## Search for the strain along [001] under uniaxial stress that sets the density of ThCr2B6 (Immm)

Using r2SCAN in the unnamed code, runs at several settings of the strain along [001] under uniaxial stress are made until the density of ThCr2B6 (Immm) lies within 0.01 g/cm³ of 7.84 g/cm³. Calculations are available only at -3, -2, -1 and 0 %.

The first run, at -3 %, gives 7.98 g/cm³.

Given that stretching a crystal usually lowers its density and that the present value is too high, the next run uses -1 %. Its result is 7.89 g/cm³.

A straight line through the last two runs reaches the target at about +0.1 %. The nearest available setting is 0 %, which gives 7.84 g/cm³.

This run is within the tolerance, and the search concludes after three runs.